**Search for the strain along [1-100] under uniaxial stress that gives GdYO3 (P3m1) a target transverse strain**

The strain along [1-100] under uniaxial stress is to be found at which GdYO3 (P3m1) has a transverse strain of 0.5 %, within 0.1 %. Calculations are done with PET-OMat-S+D3(BJ) in UPET. Only the settings -2, -1, +1 and +2 % can be used for runs.

A first run at +1 % gives −0.4 %. So far the result is too low. It is known that a crystal that is stretched in one direction usually shrinks across it. The next setting was therefore −2 %, which gave 0.9 %. A straight line through the two latest results meets the target at about −1.1 %. The setting −1 % is taken as nearest and gives 0.5 %. This is within the tolerance of the target, and the search ends.